Which of 12 films with (010) faces has an ionisation energy of 5.25 eV, within 0.10 eV, was determined by calculating the ionisation energy of the candidates one by one with HSE06@PBE in GPAW. All calculations were performed on geometries previously relaxed with PBEsol.

Values of the band gap are available from earlier calculations for all candidates and are collected in the following table.

| candidate | crystal structure | film | band gap (eV) |
|---|---|---|---|
| Bi3SbTe3S3(010) | Cm | 4.2 Å | 2.4 |
| Al2InAsP2(010) | Imm2 | 12.0 Å | 1.4 |
| RbC2N3(010) | Pbcm | 9.8 Å | 5.6 |
| Ga3AlN4(010) | Cm | 7.9 Å | 3.2 |
| AlGaInP3(010) | Imm2 | 9.9 Å | 1.6 |
| Si2As2O(010) | Cmc2_1 | 12.6 Å | 1.1 |
| SiGeO4(010) | P2_1/c | 4.3 Å | 5.0 |
| Zn2CdHgS4(010) | Cm | 7.9 Å | 2.8 |
| AlGaS3(010) | C2/m | 3.6 Å | 2.6 |
| Ge2SnC3(010) | Imm2 | 10.0 Å, H-capped | 2.8 |
| Y2Si2O7(010) | P2_1/c | 10.8 Å | 5.9 |
| MgZn2O3(010) | Imm2 | 19.4 Å | 3.3 |

Earlier results for films with (010) faces show that those with a larger band gap mostly have a higher ionisation energy. This trend was used to guide the choice of candidates.

The first candidate was SiGeO4(010), for which an ionisation energy of 10.04 eV was obtained.

This result is too high, so a crystal with a smaller band gap was chosen next: Si2As2O(010), whose band gap is 1.1 eV. It gave 5.32 eV.

The target is met by Si2As2O(010), with a value of 5.32 eV, after two runs.